The aim is to find the biaxial strain in its plane for which WMoS4 (single layer) has a mean nearest-neighbour distance of 2.4187 Å, with a tolerance of 0.0010 Å. Each run is a calculation with PBE in SIESTA. Results can be looked up for the settings -1.5, -0.75, 0, +0.75 and +1.5 %, but not for any intermediate setting.

We start at 0 %, which gives 2.4234 Å. We know that stretching a crystal usually moves its atoms apart. With the value too high, the next run uses -1.5 % and gives 2.4142 Å. The last two runs, joined by a straight line, point to about -0.77 %. The nearest available setting is -0.75 %. It gives 2.4187 Å. With this result the target of 2.4187 Å is met, and the search ends.